The question is which biaxial strain in the (0001) plane brings the volume per atom of TiFeO3 (R3c) to 11.106 Å³ within 0.007 Å³. I calculate this with MACE-MPA-0 in MACE. Only the settings -1, -0.5, 0, +0.5 and +1 % can be calculated here.

I start at -0.5 %, which gives 10.995 Å³. Because stretching a crystal usually gives it more volume and the current value is too low, the next setting to try is +0.5 %. It gives 11.071 Å³. From a straight line through the last two points, the target should lie at about +0.96 %. The closest setting I can use is +1 %, and it gives 11.108 Å³. This is within the tolerance, so I stopped after three runs.